# Finding the biaxial strain in the (001) plane at which SiSn (Cm) reaches a given density

The question is at which biaxial strain in the (001) plane the density of SiSn (Cm) reaches 4.493 g/cm³, within 0.008 g/cm³. I answered it with PBEsol calculations in the unnamed code. The setup allows runs at -1.5, -0.75, 0, +0.75 and +1.5 % and at no other settings.

I started at -0.75 %, which gives 4.627 g/cm³.

The value so far is too high. Since stretching a crystal usually lowers its density, the next run was 0 %, which gave 4.584 g/cm³.

A linear estimate through the last two runs gives about +1.59 %. +1.5 % is the nearest setting there, with 4.498 g/cm³.

This lies within the tolerance of the target, which ends the search.